At which thickness of a film with (110) faces does the electron affinity of LiCl (rock salt) come to 1.47 eV, within 0.01 eV? This is answered with PBEsol in Quantum ESPRESSO. Values can be obtained at 5.4, 9, 12.6 and 16.1 Å, but not in between.

The first run, at 12.6 Å, gives 1.49 eV. This is above the target. A second run, at 5.4 Å, is needed to find the direction. It gives 1.68 eV. The result is further from the target than before. The search turns to 16.1 Å, on the other side. It gives 1.47 eV. That is within the tolerance, so no further run is needed.